The aim is to find the biaxial strain in the (001) plane at which the mean nearest-neighbour distance of Al2GeSe (I-42d) comes to 2.4938 Å, within 0.0009 Å, using optB88-vdW calculations in SIESTA. The accessible settings are limited to -2.4, -1.6, -0.8 and 0 %, and no intermediate values can be run.

Starting at 0 %, the result is 2.4995 Å. Because stretching a crystal usually moves its atoms apart, a value that is too high indicates which side to search next. The choice is −0.8 %, giving 2.4933 Å.

Here the result falls within the tolerance, which concludes the search. For exactly 2.4938 Å, interpolation between runs gives about −0.735 %.